**Matching a target maximum gap near the Fermi level within a set of magnesium-doped crystals**

Among 15 magnesium-doped crystals, we look for a maximum gap near the Fermi level of 0.681 eV, give or take 0.100 eV. The candidates are calculated one after another using PBE in VASP 6.6.1.

Earlier work has given us the distance to the site's neighbours for all candidates, shown in the following table.

```
candidate  crystal structure                             defect  mean distance to neighbours (Å)
GaInAsP                  R3m         Mg-doped, cell of 28 atoms                           2.5401
ScAlGaN3                P3m1         Mg-doped, cell of 24 atoms                           2.2048
K2NiF4                I4/mmm         Mg-doped, cell of 28 atoms                           2.0149
Na2TaNbO6                 R3         Mg-doped, cell of 30 atoms                           2.2208
AlBN2                   P3m1         Mg-doped, cell of 36 atoms                           1.9441
ScAlSb2                  R3m         Mg-doped, cell of 28 atoms                           2.8502
AlGaSbP                  R3m         Mg-doped, cell of 28 atoms                           2.6435
Li2TaNbO6                 R3         Mg-doped, cell of 40 atoms                           2.1284
Na2BiSbO6                 R3         Mg-doped, cell of 40 atoms                           2.3178
AlN                 wurtzite         Mg-doped, cell of 36 atoms                           2.0521
Al3As2P                   Cm         Mg-doped, cell of 36 atoms                           2.5527
Li3PO4                Pmn2_1         Mg-doped, cell of 32 atoms                           2.0826
Zn3GaInO6                R3m         Mg-doped, cell of 44 atoms                           2.1649
BiSbTe2Se                  –  Mg-doped, sheet, cell of 20 atoms                           2.9083
ZnSiN2                  P3m1         Mg-doped, cell of 36 atoms                           2.0123
```

In earlier results for magnesium-doped crystals, distance to the site's neighbours and maximum gap near the Fermi level mostly move in opposite directions: a larger distance to the site's neighbours tends to mean a smaller maximum gap near the Fermi level.

1. For Mg-doped Na2BiSbO6, the first candidate, we obtain 1.912 eV.
2. Too high. We move to Mg-doped Al3As2P, whose distance to the site's neighbours is larger at 2.5527 Å, and get 1.492 eV.
3. Since the result is above the target, we pick a crystal with a larger distance to the site's neighbours, namely Mg-doped ScAlSb2 (2.8502 Å). It gives 0.813 eV.
4. A linear estimate from the last two results points to a distance to the site's neighbours near 2.9080 Å. Among those left, Mg-doped BiSbTe2Se is closest with 2.9083 Å, and its result is 0.737 eV.

This is close enough, so the search ends with this crystal after four runs.